Which of the crystals that contain indium has the wanted band gap

I wanted one of 11 crystals that contain indium with a band gap of 0.58 eV, within 0.02 eV. The candidates were calculated one by one with PBE in VASP 6.6.1.

For each candidate, the formation energy is already available from earlier calculations:

| candidate | structure | formation energy (eV/atom) |
|---|---|---|
| YAlGa3In3N8 | Pm | -0.41 |
| In6AsP5 | R3 | -0.23 |
| AlIn4Sb5 | R3m | -0.12 |
| In4Au3P7 | R3m | 0.02 |
| Al2Ga3In3N8 | Cm | -0.41 |
| GaIn5P6 | P31m | -0.25 |
| GaInS3 | R-3 | -0.49 |
| In2CdTe4 | Ama2 | -0.37 |
| Ga2InBP4 | P3m1 | -0.10 |
| Ga3InSb2N2 | R3m | 0.21 |
| VInO4 | Cmmm | -1.86 |

What helps here is that, in earlier results for crystals that contain indium, a higher formation energy has mostly come with a smaller band gap. So the formation energy can guide which one to check. Starting with In6AsP5, the calculated band gap is 0.32 eV. The value falls short, so the search moves to a lower formation energy. GaInS3, with -0.49 eV/atom, comes out at 0.25 eV. GaInS3 went in the opposite direction to what the formation energy suggested, so the formation energy is only a rough guide. Since the result is below the target, I picked a crystal with a lower formation energy, VInO4 with -1.86 eV/atom, and got 0.57 eV. It's within the tolerance, so this is the one. Total: three runs.